Protocol: the strain along [001] under uniaxial stress needed for a target density of Zn3P2 (P4_2/nmc)

I want to find the strain along [001] under uniaxial stress at which Zn3P2 (P4_2/nmc) has a density of 4.686 g/cm³, within 0.004 g/cm³. For this, I run r2SCAN calculations in VASP 6.6.1. The protocol allows runs at -2.4, -1.2, 0, +1.2 and +2.4 % and at no other settings.

My first calculation is at -2.4 %, with a result of 4.736 g/cm³. So far the value is too high. It is known that stretching a crystal usually lowers its density. I therefore choose -1.2 % as the next setting and obtain 4.715 g/cm³. The linear estimate from the last two runs is about +0.5 %. The closest setting is 0 %. It gives 4.694 g/cm³.

The last change was correct in direction but insufficient. The run at +2.4 % gives 4.649 g/cm³. The results at 0 % and +2.4 % bracket the target. Next I take +1.2 %, between the two, with a result of 4.672 g/cm³. The search ends without a match. Neighbouring settings 0 % and +1.2 % bracket the target of 4.686 g/cm³, yet both results stay outside the tolerance. I record 0 % as the closest, with 4.694 g/cm³, and note that linear interpolation puts the target at about +0.4 %.